**Locating the biaxial strain in the (001) plane at which K4ZnP2 (C222_1) reaches a target minimum direct gap**

The target is a minimum direct gap of 1.673 eV for K4ZnP2 (C222_1), with a tolerance of 0.010 eV. We vary the biaxial strain in the (001) plane and calculate each setting with HSE06@PBE in GPAW. Structural relaxation was done beforehand with r2SCAN. We can run the calculation at 0, +1.5, +3 and +4.5 %, and at no other setting.

Our starting point is 0 %, which gives 1.823 eV.

Because the first run already sat at the end of the range and came out too high, every remaining setting lies on one side of it. We therefore continued with +3 % and obtained 1.668 eV.

With this result inside the tolerance, the search is complete. It took two runs in total.